# Locating the biaxial strain in the (001) plane at which AuBr (I4_1/amd) reached the desired density

The question was at which biaxial strain in the (001) plane the density of AuBr (I4_1/amd) would reach 8.008 g/cm³, within 0.020 g/cm³. Calculations with PBE+D3(BJ) in GPAW were used to answer it. Only the settings -1.5, 0, +1.5 and +3 % were open to calculation.

The first run, at 0 %, gave 8.165 g/cm³.
Because stretching a crystal usually lowers its density, and the value up to this point was too high, +1.5 % was taken as the next setting. It yielded 8.011 g/cm³.
The result was therefore close enough to the target of 8.008 g/cm³, and no further runs were made.